# The uniaxial strain along z that gives NbN (rock salt) a chosen pressure

For NbN (rock salt), the aim is to locate the uniaxial strain along z at which the pressure equals -10.6 GPa within 0.5 GPa. The runs below were done with r2SCAN in the unnamed plane-wave code. Calculations for this entry are available only at -0.47, +3.3, +3.87 and +5.38 %.

The first run, at +5.38 %, gives -13.4 GPa.
Given that stretching a crystal lowers the pressure in it, a result that is too low calls for a move toward +3.87 %. The run there gives -10.3 GPa.
The value is close enough to the target of -10.6 GPa, which ends the search after two runs.